# Matching a target minimum direct gap within sheets that contain selenium

Among 9 sheets that contain selenium, the aim is to find one whose minimum direct gap is 2.478 eV, within 0.030 eV. Each candidate is calculated in turn with optB88-vdW using CP2K.

The table below lists the mean nearest-neighbour distance of every candidate, taken from earlier calculations.

| candidate | form | mean nearest-neighbour distance (Å) |
|---|---|---|
| Mo2SeS3 | 2 layers | 2.451 |
| ZrSe2 | single layer | 2.712 |
| WSe2 | 5 layers | 2.562 |
| HfPtSe2S2 | single layer | 2.494 |
| Bi5SbSe9 | single layer | 2.913 |
| Al2SeS | 3 layers | 2.402 |
| GaIn3Se4 | 2 layers | 2.620 |
| W2TeSe3 | single layer | 2.592 |
| GaSe | single layer | 2.498 |

Among sheets that contain selenium, a larger mean nearest-neighbour distance has mostly gone with a smaller minimum direct gap in earlier results, and the search uses this as a guide.

Starting with GaSe, the minimum direct gap comes out at 1.835 eV.

Too low, so Al2SeS is tried next, with a smaller mean nearest-neighbour distance of 2.402 Å. Its result is 2.471 eV.

This crystal is the one that was looked for, so the search ends after two runs.